Which of 12 crystals that contain molybdenum has a formation energy of -0.454 eV/atom, within 0.070 eV/atom? Candidates are calculated one by one with WC in SIESTA.

Volume per atom of the candidates, from earlier calculations:

```
candidate,structure,volume per atom (Å³)
TiMoN2,P6_3/mmc,9.720
TaNbMo2,P2/m,16.465
TiVMoSi6,P2,13.280
WMoN2,P3m1,11.682
Re3MoO12,Pmmm,13.404
AgMo3,Cu3Au type,15.547
Ti4Mo3N7,C2/m,9.667
AlNi2Mo,Heusler,12.595
TaMo2N3,P-62m,10.263
NbW2MoC4,Pmm2,10.605
W2MoSe9,Cmmm,32.129
ZrNb2MoN4,P2/m,10.859
```

Earlier results on crystals that contain molybdenum show a trend: where volume per atom is larger, formation energy is mostly higher. Candidates are chosen with this in mind.

Starting with Ti4Mo3N7, the formation energy comes out as -1.547 eV/atom. The result is below target, so TaNbMo2, with a larger volume per atom of 16.465 Å³, is next. It gives -0.095 eV/atom. Straight-line estimate for volume per atom: 14.784 Å³. Of the remaining crystals, AgMo3 (15.547 Å³) comes closest. Result 0.398 eV/atom. AgMo3 goes the wrong way. Volume per atom alone does not decide the outcome. Result too high. Next candidate TiMoN2, volume per atom 9.720 Å³, smaller than before. Result -1.383 eV/atom. A straight line through the last two results puts the target at a volume per atom of about 12.759 Å³. Closest remaining: AlNi2Mo (12.595 Å³), giving -0.209 eV/atom. Line through the last two results: volume per atom ≈ 11.995 Å³. Nearest candidate left is WMoN2 at 11.682 Å³. It gives -0.460 eV/atom. That matches the target of -0.454 eV/atom, so this crystal is the answer. Search closed after six runs.